**A target volume per atom among crystals that contain titanium**

Which of 13 crystals that contain titanium has a volume per atom of 10.30 Å³, within 0.40 Å³, is determined by calculating the volume per atom for one candidate at a time with PBEsol in the unnamed plane-wave code. For every candidate, the mean atomic mass is available in advance, as listed here.

```
candidate           mean atomic mass (u)
ScTiN2 (R-3m)                      30.21
Sr3Ti2RuO9 (P-3m1)                 40.24
TiIn2Ag (P3m1)                     96.34
SrCaHfTiO6 (Pmm2)                  45.00
Zr3TiPt4Si4 (Pm)                  101.18
TiW2SnS8 (C2/m)                    65.89
Zr2TiIn (P4/mmm)                   86.28
ZrTi2WN2 (Amm2)                    66.47
Ti3C2N (P-3m1)                     30.27
Hf2TiTaN2 (Amm2)                  102.30
Ti2Ni (P-3m1)                      51.48
TiMo2 (CdI2 type)                  79.92
TiCuO2 (R3m)                       35.85
```

Earlier results for crystals that contain titanium show that those with a higher mean atomic mass mostly have a larger volume per atom. For crystals that contain titanium, this is used to guide the choice. Calculation of the first candidate, TiIn2Ag, yields 20.18 Å³. As the last value lies above the target, ScTiN2, with a lower mean atomic mass of 30.21 u, follows. It yields 10.08 Å³. The crystal sought is thereby found, and no further candidates are examined.